# Finding the biaxial strain in the (0001) plane that gives NaTi2BiO6 (R3) a chosen band gap

What biaxial strain in the (0001) plane gives NaTi2BiO6 (R3) a band gap of 3.29 eV, within 0.01 eV? mBJ calculations in VASP provide the answer. The structures were relaxed beforehand with r2SCAN. Calculations are available only at -2.4, -1.2, 0, +1.2 and +2.4 %.

Starting at 0 %, the value is 3.26 eV. The result lies below the target, and one run cannot tell which way to move. Trying -1.2 % gives 3.22 eV. Through the last two results, a straight line meets the target at about +0.9 %, so the next run is at +1.2 %. It gives 3.29 eV. This is within the tolerance, so the search ends after three runs.